The question here is which of 10 crystals that contain boron has a longitudinal speed of sound of 8.768 km/s, within 0.200 km/s. We calculate the longitudinal speed of sound one candidate at a time, with r2SCAN in VASP 6.6.1.

The following table gives the mean atomic mass of each candidate, known before the search starts.

```
candidate   structure  mean atomic mass (u)
GaBPN          Pmn2_1                    31
HfB2           P6/mmm                    67
Ta2WB6           R-3m                    68
AlGa2BP2N2         Pm                    33
YB2            P6/mmm                    37
Ga2BAsP2        I-4m2                    48
GaB3Sb4          Amm2                    74
MgB2           P6/mmm                    15
CrB2           P6/mmm                    25
B4P3N           P-43m                    19
```

For crystals that contain boron, earlier calculations suggest that as mean atomic mass rises, longitudinal speed of sound tends to fall. The choice of the next candidate follows this trend.

For Ta2WB6, the first candidate, we get 6.685 km/s.

Below target. Going to a lower mean atomic mass, we calculate Ga2BAsP2 (48 u) and get 6.538 km/s.

With Ga2BAsP2, the result moved away from the target. The mean atomic mass is a useful guide here, but not a complete one. Since we fell short, the next choice is CrB2, with a lower mean atomic mass of 25 u. Its result is 9.933 km/s.

Drawing a straight line through the two latest results, we expect the target near a mean atomic mass of 33 u. The closest remaining candidate is AlGa2BP2N2 (33 u), which gives 7.979 km/s.

A linear estimate from the last two results points to a mean atomic mass of roughly 30 u. We take GaBPN, at 31 u the nearest one left, and obtain 8.883 km/s.

This is the crystal we were looking for, and the search ends here.